Calculations at the HSE03 level in VASP are used here to find, one by one, which of 14 crystals that contain arsenic has a minimum direct gap of 1.084 eV, within 0.100 eV. Before these calculations, all structures were relaxed with PBE.

Each candidate comes with a known mean atomic mass, listed here.

| candidate | mean atomic mass (u) |
|---|---|
| Al2GaAsP2 (P3m1) | 43.43 |
| RuAs2 (Pnnm) | 83.64 |
| AlBSbAs (R3m) | 58.62 |
| In4As3P (Cm) | 89.38 |
| Ga2In3As5 (I-4m2) | 85.85 |
| BeSnAs2 (R3m) | 69.39 |
| Al10SbAsP8 (Pm) | 35.71 |
| Al3AsP2 (P3m1) | 36.30 |
| Al2In3As4P (Cm) | 72.91 |
| Al4As3P (Cm) | 45.46 |
| Ga4As3P (Cm) | 66.83 |
| Ga3AsP2 (P3m1) | 57.67 |
| AlGaInAs3 (P3m1) | 72.72 |
| Al5As3P2 (R3m) | 42.16 |

Guiding the choice is a rule from earlier results for crystals that contain arsenic: as mean atomic mass rises, minimum direct gap mostly falls. Starting with Ga3AsP2, the calculation gives 1.687 eV. Since the result is too high, BeSnAs2 is chosen next for its higher mean atomic mass of 69.39 u, and it gives 0.510 eV. Joining the last two results by a straight line gives a mean atomic mass of about 63.67 u. Ga4As3P, with 66.83 u, is nearest among those left and yields 1.177 eV. With this result the crystal that was looked for has been found.